The task is to find a crystal with an elastic constant C12 of 118 GPa, within 5 GPa, among 17 crystals with the cubic perovskite structure. Calculations run one by one with PET-OMAD-S in UPET.

Known volumes per atom from earlier calculations, listed by candidate:

| candidate | volume per atom (Å³) |
|---|---|
| SrWO3 | 12.527 |
| SrSnO3 | 13.373 |
| YAlRh3 | 17.649 |
| KTaO3 | 12.658 |
| KHgBr3 | 33.185 |
| RbGeI3 | 39.236 |
| RbHgBr3 | 33.449 |
| SrZrO3 | 14.067 |
| CsCdF3 | 17.796 |
| BaNbO3 | 13.580 |
| CaWO3 | 12.193 |
| KMgH3 | 12.583 |
| BaWO3 | 13.076 |
| PbZrO3 | 14.187 |
| NbPbO3 | 13.233 |
| TlPbI3 | 47.016 |
| BaPbO3 | 15.855 |

The search relies on earlier results for crystals with the cubic perovskite structure. In these, the elastic constant C12 is mostly lower where the volume per atom is larger. The first candidate is KHgBr3. Its elastic constant C12 comes out as 19 GPa. That is too low. Next comes a crystal with a smaller volume per atom: CaWO3, at 12.193 Å³. It gives 115 GPa. This is the crystal the search was for. The search ends.